For Ga (Cmce), the work function should reach 4.548 eV, within 0.020 eV. The thickness of a film with (010) faces needed is found with PBEsol in VASP. Calculations are available only at 3.8, 7.6, 11.5 and 15.3 Å.

The first result, at 15.3 Å, is 4.606 eV. At the first setting, which lies at one end of those available, the value is too high. It follows that the next candidate is 7.6 Å. This run gives 4.330 eV.

With the target bracketed by 7.6 Å and 15.3 Å, the next run, at 11.5 Å, gives 4.555 eV. This is within the tolerance, so the search ends after three runs.